Using CP2K at the PBE level, I search for the biaxial strain in the (0001) plane that brings the in-plane stress of AgSbTeSe (P3m1) to -1.70 GPa, with a tolerance of 0.20 GPa. The settings available to me were -2, -1, +1 and +2 %, and I have no results in between.

I begin at +2 %, where I find 1.41 GPa.

At this point my result was too high. It is known that more stretching needs more tensile stress, so the next setting I chose was +1 %, and it yielded 0.73 GPa.

From a linear estimate based on the last two runs, I expect the target near -2.6 %. I run the closest available setting, -2 %, and obtain -1.62 GPa.

This matches the target of -1.70 GPa within the tolerance, so I stopped the search after three runs.